# Which biaxial strain in its plane brings ScTeCl (single layer) to the wanted film height?

We look for the biaxial strain in its plane at which the film height of ScTeCl (single layer) reaches 3.05 Å, within 0.01 Å, and answer this with PBEsol calculations in GPAW 26.7.0. At present the workflow accepts just the settings 0, +1, +2 and +3 %.

We start at 0 % and get 3.15 Å. At the outermost setting the first run gives a value that is too high. The remaining candidates all lie on one side, and the next run, with +1 %, gives 3.12 Å. The last two runs define a straight line that meets the target at roughly +3.3 %. We take +3 %, the nearest available setting, and obtain 3.05 Å. This falls within the tolerance, which completes the search in three runs.